**The mean nearest-neighbour distance of Si5Pb (C2/m) as a function of biaxial strain in the (010) plane**

The aim here is to find the biaxial strain in the (010) plane at which the mean nearest-neighbour distance of Si5Pb (C2/m) reaches 2.401 Å, within 0.001 Å. The calculations use PBEsol in VASP 6.6.1. Calculations were possible only at 0, +1, +2 and +3 %.

The first run, at 0 %, gives 2.392 Å. The value so far is too low. Since stretching a crystal usually moves its atoms apart, the next setting should lie on the side that corrects this, so we try +2 %, which gives 2.409 Å. From the last two runs, a linear estimate gives about +1.1 %. We take the nearest available setting, +1 %, and obtain 2.401 Å. Since the result now agrees with the target within the tolerance, no further runs are needed.